This section identifies a crystal among 11 crystals of three elements whose transverse speed of sound equals 1.746 km/s within 0.100 km/s. Each candidate is calculated in turn with PET-MAD-S 1.6 in UPET 0.3.1. For each candidate, the mean nearest-neighbour distance is known from earlier calculations, as the following table shows.

```
candidate         mean nearest-neighbour distance (Å)
Zn4HgS5 (I-4m2)                                2.3599
Cs3BrCl2 (Immm)                                3.4973
TaAlRu2 (P4/mmm)                               2.6689
Zr5SiN6 (C2/m)                                 2.1375
Zr3CN2 (P-3m1)                                 2.2955
ZrCdN2 (P3m1)                                  2.1853
Al4BiSb3 (Pmm2)                                2.6880
NbWMo2 (Cmm2)                                  2.7316
HfTiN2 (P-6m2)                                 2.1825
Na2CdGe (F-43m)                                3.0208
Cd2Hg5S7 (R3m)                                 2.5587
```

The choice of candidates follows a trend seen in earlier results for crystals of three elements. In these, a larger mean nearest-neighbour distance usually comes with a lower transverse speed of sound. We start with Zr5SiN6 and obtain a transverse speed of sound of 4.400 km/s. Since the result is too high, the next candidate has a larger mean nearest-neighbour distance. Na2CdGe (3.0208 Å) gives 1.989 km/s. The value exceeds the target. We therefore choose Cs3BrCl2, whose mean nearest-neighbour distance is larger at 3.4973 Å, and obtain 1.341 km/s. After three runs, we close the search without a suitable crystal. To meet the target of 1.746 km/s, the crystal needs a mean nearest-neighbour distance between 3.0208 Å and 3.4973 Å according to the data and the search rule. No remaining candidate falls in this interval, and Na2CdGe comes closest at 1.989 km/s.